**Tuning the mean nearest-neighbour distance of Mg3NF3 (Pm-3m) through the biaxial strain in the (111) plane**

To see where the mean nearest-neighbour distance of Mg3NF3 (Pm-3m) comes to 2.0656 Å within 0.0020 Å, I varied the biaxial strain in the (111) plane and calculated each case with LDA in Quantum ESPRESSO. Of all the settings, only -1.2, 0, +1.2 and +2.4 % are open to me for runs.

The first calculation was at +2.4 %. It came out at 2.1037 Å.

The last result was too high, and since stretching a crystal usually moves its atoms apart, +1.2 % was the sensible next setting. That run gave 2.0911 Å.

The last two runs, joined by a straight line, point to about -1.2 %. I went with -1.2 %, the closest I could do, which gave 2.0663 Å.

Close enough to the target, so I stopped here.

For reference, this table lists every run from above in the order it was made.

```
strain (%)  mean nearest-neighbour distance (Å)
2.4                                      2.1037
1.2                                      2.0911
-1.2                                     2.0663
```